The search looks among 10 crystals that contain zirconium for one with a bulk modulus of 149.91 GPa, to within 6.00 GPa. Candidates are calculated one after the other with PET-OMat-S in UPET. For each candidate, the volume per atom is already known from earlier calculations:

```
candidate	structure	volume per atom (Å³)
ZrTa2CrW2	C2/m	17.47
Zr6GaSn	P-6m2	21.62
Zr2Ti2CuAg	P4mm	18.43
ZrHf5N6	P-3m1	11.74
Zr2Hf3C5	C2/m	12.74
SrZrPd2Bi2	R3m	26.31
Zr3VRuMoSi3	Pm	16.43
Zr3HfN4	C2/m	12.02
BaZrO3	cubic perovskite	15.19
ZrTiInC	P-6m2	16.92
```

For crystals that contain zirconium, earlier results suggest that the bulk modulus is mostly lower where the volume per atom is larger. The choice of candidates follows this trend.

1. First, ZrTiInC is calculated. Its bulk modulus is 112.07 GPa.
2. Since the value is too low, the search turns to a smaller volume per atom, choosing BaZrO3 (15.19 Å³). It gives 147.88 GPa.

Since the value is within the tolerance, this crystal is the answer, and no further crystals need to be checked.